The aim here is to find the strain along [001] under uniaxial stress at which Te5Se (C2) attains a volume per atom of 30.62 Å³, to within 0.01 Å³. The volume per atom is computed with PBE+D3(BJ) in VASP. It should be kept in mind that the calculations were restricted to -1, -0.5, 0, +0.5 and +1 %.

We begin at 0 %, where the calculation yields 30.71 Å³. The current value is too high, and the physics offers a clear guide here: stretching a crystal usually gives it more volume. Following this, the search turns to -0.5 %, where the value is 30.65 Å³. The last step went in the right direction but not far enough, so the next run goes further, to -1 %. It gives 30.58 Å³. No available setting meets the target of 30.62 Å³ within the tolerance. The results for the neighbouring settings -1 % and -0.5 % bracket it, but both miss. Of the two, -0.5 % comes closest, giving 30.65 Å³, and linear interpolation places the target at roughly -0.71 %.